Which of 11 crystals that contain phosphorus has a band gap of 1.665 eV, within 0.100 eV? We calculate the band gap one candidate at a time with r2SCAN in VASP 6.6.1. Structural relaxation was done separately, with PBE.

For all candidates, the mean atomic mass is known in advance:

| candidate | mean atomic mass (u) |
|---|---|
| TaNb4P5 (P-6m2) | 70.7 |
| Al4GaP5 (I-4m2) | 33.3 |
| Li2Ta2P3Cl3 (Amm2) | 57.5 |
| Al5Sb3AsP (P1) | 60.6 |
| Al4As3P (Pmm2) | 45.5 |
| Cd2P2O7 (C2/m) | 36.3 |
| CaZnPI (R3m) | 65.8 |
| TaNb3P4 (P3m1) | 72.9 |
| Ga2InAsP2 (Imm2) | 65.2 |
| Sc2AsPO8 (I-4m2) | 27.0 |
| Zn2HgSn3P6 (P-4m2) | 72.8 |

We are guided by a trend from earlier results for crystals that contain phosphorus: a higher mean atomic mass mostly comes with a smaller band gap.

The first candidate is Cd2P2O7, with a band gap of 3.450 eV.

To bring the value down, the search moves to a higher mean atomic mass and takes Al5Sb3AsP (60.6 u), which gives 1.508 eV.

By a linear estimate the target lies at a mean atomic mass of about 58.6 u. Li2Ta2P3Cl3 (57.5 u) is the nearest candidate left and gives 0.000 eV.

The result for Li2Ta2P3Cl3 breaks the rule of thumb, a reminder that the mean atomic mass is not the only factor. The search continues. Since the value falls short, we try Al4As3P, whose mean atomic mass is lower at 45.5 u. It gives 1.683 eV.

This is the crystal we were after, which completes the search.